We are looking for a crystal with a longitudinal speed of sound of 7.6 km/s, within 0.2 km/s, among 10 crystals of space group Pm-3m. The longitudinal speed of sound of each candidate is calculated with PBEsol in VASP, one by one.

The mean nearest-neighbour distance of every candidate is known from previous calculations. Here they are:

```
candidate,mean nearest-neighbour distance (Å)
Fe3GeC,1.9999
Mg3PbSe4,2.8377
Mg3ZnO4,2.1140
Ca3GeO,2.5316
Mg3NiO4,2.0856
Mg8GePb3,2.8565
K4ICl3,3.2503
Sr3ZnO4,2.4903
Ca3ZnO4,2.3337
La4P3Te,3.0441
```

For crystals of space group Pm-3m, earlier results show that mean nearest-neighbour distance and longitudinal speed of sound tend to move in opposite directions: a larger mean nearest-neighbour distance mostly means a lower longitudinal speed of sound. We use this to pick the next candidate. We start with Mg3PbSe4, which comes out at 4.5 km/s. Since the value falls short, we look for a smaller mean nearest-neighbour distance and choose Mg3ZnO4, with 2.1140 Å. Its result is 8.4 km/s. The last two results, joined by a straight line, reach the target at a mean nearest-neighbour distance of about 2.2625 Å. Among the remaining crystals, Ca3ZnO4 is nearest with 2.3337 Å, giving 7.5 km/s. That matches the target of 7.6 km/s, so this crystal is the one the search was after.